The task is to find the biaxial strain in the (001) plane at which the band gap of AlGa2InO6 (Cm) reaches 2.47 eV, within 0.01 eV. Calculations with PBE in GPAW answer it. The crystal structures were relaxed beforehand with PBEsol. Settings are fixed in advance. They are -1.6, -0.8, 0, +0.8 and +1.6 %, and runs are possible at these only.

The first run is at 0 %. It gives 2.39 eV. The value is too low. With only one run, the right direction is unclear. The second run, at -0.8 %, gives 2.44 eV.

The last two runs define a straight line. It meets the target near -1.28 %. The run is made at -1.6 %, the nearest setting, and gives 2.47 eV. This is within the tolerance. The search ends.